Finding the number of layers that gives WSe2 (R3m) a chosen minimum direct gap

At which number of layers does the minimum direct gap of WSe2 (R3m) reach 1.61 eV, within 0.01 eV? Calculations with LDA in Quantum ESPRESSO answer this. Structural relaxation had been done earlier, with rev-vdW-DF2. Only the settings 1, 2, 3 and 5 layers are available for runs.

At 2 layers, the first run yields 1.55 eV. This lies below the target. To see which way the value moves, a second run is made at 1 layer, which gives 1.61 eV. This is close enough to the target to fall within the tolerance, and the search finishes with two runs.